The aim is to find the biaxial strain in the (010) plane at which Ta2O5 (Cmmm) has a volume per atom of 13.50 Å³ to within 0.01 Å³, using PET-MAD-S 1.6 in UPET 0.3.1. Calculations can only be run at the following settings: -1.5, -1, -0.5 and 0 %.

We started at 0 %, which gives 13.79 Å³.

The current value is too high. As stretching a crystal usually gives it more volume, -1 % is the sensible next step, and it gives 13.59 Å³.

From the last two runs, a linear estimate gives roughly -1.45 %. The run at -1.5 %, the closest available, yields 13.50 Å³.

This is close enough to 13.50 Å³, and the search ends after three runs.